**Screening films that contain silicon for a chosen ionisation energy**

The task is to find, among 12 films that contain silicon, a crystal with an ionisation energy of 7.8 eV, give or take 0.1 eV. We compute the candidates one by one with RPBE in GPAW. All crystal structures had been relaxed with PBE before these calculations. Here is the band gap of each candidate, taken from earlier calculations.

| candidate | crystal structure | film | band gap (eV) |
|---|---|---|---|
| ZrSiO4(001) | I4_1/a | 10.6 Å | 3.8 |
| SiCO4(110) | C222_1 | 9.0 Å | 4.9 |
| SiSnC2(11-20) | P6_3mc | 6.7 Å | 0.6 |
| ZnSiN2(010) | Pna2_1 | 9.5 Å | 2.5 |
| SiGeN2O(100) | P2_1 | 9.7 Å | 2.8 |
| SiC(10-10) | wurtzite | 5.4 Å, H-capped | 3.5 |
| SiGeSn2(11-20) | R3m | 6.5 Å, H-capped | 1.2 |
| SiGeO4(100) | P2_1 | 4.4 Å | 4.3 |
| Si3N4(0001) | P6_3/m | 4.4 Å | 1.2 |
| SnSiO4(010) | Cmmm | 6.5 Å | 1.6 |
| Si2GeC(11-20) | P3m1 | 3.5 Å | 0.6 |
| SiO2(010) | Cc | 4.4 Å | 5.9 |

Among films that contain silicon, band gap and ionisation energy mostly rise together: a larger band gap tends to mean a higher ionisation energy. This guides our choice.

For SiCO4(110), the first candidate, the ionisation energy is 8.4 eV. Since the result is too high, the next candidate has a smaller band gap: SiGeO4(100), at 4.3 eV, giving 7.8 eV. The result meets the target of 7.8 eV, so this is our crystal.